Finding the biaxial strain in the (0001) plane that gives WC (R3m) the desired density

This section follows a search for the biaxial strain in the (0001) plane that brings the density of WC (R3m) to 16.535 g/cm³, with a tolerance of 0.050 g/cm³, based on LDA runs in GPAW 26.7.0. Runs are available at -3.6, -2.4, -1.2 and 0 % and at no other settings, which means the setting in question can only be one of these.

Starting at 0 %, the calculation gives 16.142 g/cm³. It is known that stretching a crystal usually lowers its density. With the current value too low, this pointed the search toward -1.2 %, and the run there gave 16.389 g/cm³. A linear estimate from the last two results places the target near -1.9 %. The closest setting available is -2.4 %, where the value is 16.649 g/cm³. Here the search stops short of success: the target 16.535 g/cm³ lies between the results for -2.4 % and -1.2 %, with no setting in between, and neither result is within the tolerance. The closer one is -2.4 %, at 16.649 g/cm³, and linear interpolation suggests about -1.9 %.